This brief records a search for the strain along [010] under uniaxial stress that brings the mean nearest-neighbour distance of Mg3Zn3Al4N8 (C2) to 1.9366 Å, to within 0.0010 Å, using PBEsol as implemented in VASP 6.6.1. Calculations are available only at the following settings: -3, -1.5, 0, +1.5 and +3 %.

At 0 %, the initial calculation yields 1.9436 Å. At this stage the result is too high. It is known that stretching a crystal usually moves its atoms apart. The search therefore moves to −3 %, where the value is 1.9293 Å. A linear estimate from the last two results places the target near −1.5 %. At −1.5 %, the closest setting available, the value is 1.9365 Å. This meets the target within the tolerance. The search concludes after three runs.